# Searching among crystals of space group P4mm that contain oxygen for a given band gap

Worked exercise: from a list of 15 crystals of space group P4mm that contain oxygen, identify one with a band gap of 2.17 eV, give or take 0.10 eV. The calculations use PBEsol in SIESTA 5.4.2 and are done one by one. Before these calculations were made, each structure was relaxed using PBE. We start from the following table, which gives the known mean atomic mass of each candidate.

```
candidate   mean atomic mass (u)
RbNbO3                     45.27
RbKNb2O6                   40.64
NaHf2BiO6                  68.49
HfTiPb2O6                  73.68
HfPbO3                     86.74
KNbO3                      36.00
NbVMo2O10                  35.41
NaSn2BiO6                  56.54
NaRu2BiO6                  53.01
NaZr2BiO6                  51.04
ZrHfPb2O6                  78.01
LiTaAlBiO6                 51.98
NaNb2BiO6                  51.38
KTaAlBiO6                  55.20
BaCaTiNbO6                 41.42
```

Among crystals of space group P4mm that contain oxygen, a higher mean atomic mass has mostly gone with a larger band gap in earlier results, and this guides which candidate to try.

We begin with KTaAlBiO6, and its band gap is found to be 1.99 eV. The target has not been reached, and so the next choice is NaSn2BiO6, with a higher mean atomic mass (56.54 u). This gives 0.56 eV. With NaSn2BiO6 the value has moved the wrong way, which shows that the mean atomic mass is not the only factor. We carry on with the search. To bring the value up, we move to ZrHfPb2O6, whose mean atomic mass of 78.01 u is higher. Its result is 2.13 eV. This is the crystal we were looking for, so the search ends here.